### Tuning the formation energy of Ca4SiBr4 (P-43m) through the share of Br replaced by I

Using LDA in GPAW, we seek the share of Br replaced by I for which the formation energy of Ca4SiBr4 (P-43m) comes to −1.4785 eV/atom, allowing a tolerance of 0.0200 eV/atom. Because the runs could be performed only at 0, 25, 50, 75 and 100 %, the search for the wanted value is restricted to these settings.

The first run, at 75 %, gives −1.2308 eV/atom.

The result lies above the target, and with only one run the direction is unknown, so a second run follows at 25 %, giving −1.3611 eV/atom.

The previous step moved toward the target without reaching it, so we continue to 0 %, which yields −1.4866 eV/atom.

The result falls within the tolerance, which ends the search after three runs.

Between the calculated points, a value of exactly −1.4785 eV/atom would correspond to about 1.6 %.